## Setting the maximum zone-centre phonon frequency without LO shift of B2AsN (P-4m2) by means of pressure

At which pressure does the maximum zone-centre phonon frequency without LO shift of B2AsN (P-4m2) come to 839 cm⁻¹, within 1 cm⁻¹? The search answers this with PBEsol calculations in CP2K. Calculations are available only at 0, 2, 4 and 8 GPa.

The first run is at 0 GPa. It gives 827 cm⁻¹. The first run used an extreme setting. Its value was too low. Only settings on one side remain. The next run uses 2 GPa. It gives 833 cm⁻¹. The last two runs define a straight line. It meets the target at about 4.0 GPa. The next run is at 4 GPa, the nearest available setting, and gives 839 cm⁻¹. The result matches the target of 839 cm⁻¹ within the tolerance. No further run is needed.